It was to be determined which of 13 crystals that contain rhodium has a Debye temperature of 369 K within 10 K. Candidates were calculated one after the other using MACE 0.3.16 at the MACE-MPA-0 level.

The volume per atom of each candidate is known from earlier calculations and is listed below.

```
candidate     structure  volume per atom (Å³)
Co7Rh              Amm2                  11.4
NiRh2              Immm                  13.3
CuRh2Te4         spinel                  24.2
NbRh             P4/mmm                  16.0
RhPb             P6/mmm                  21.5
Ni2Rh         CdI2 type                  12.3
CaRhSO2          P4/mmm                  15.7
Al4CoPtRh2       P4/mmm                  13.3
Co2NiRh            Pmm2                  11.9
NiRh2             P-3m1                  13.3
Al6CoRh3Ru2        Pmmm                  13.2
Fe2CoRh         Heusler                  12.7
Rh3Mo        Cu3Au type                  14.4
```

Earlier results for crystals that contain rhodium show that those with a larger volume per atom mostly have a lower Debye temperature. This is used to guide the choice of candidates.

The calculations began with Al6CoRh3Ru2, whose Debye temperature came out as 563 K. A result above the target was obtained, so RhPb was selected, having a larger volume per atom of 21.5 Å³. The calculation gave 220 K. A result below the target was obtained, so NbRh was selected, having a smaller volume per atom of 16.0 Å³. The calculation gave 358 K. A linear estimate from the last two results placed the target at a volume per atom of about 15.6 Å³. The nearest candidate left was CaRhSO2 (15.7 Å³), which gave 375 K. This crystal meets the tolerance and is recorded as the result of the search, which required four runs.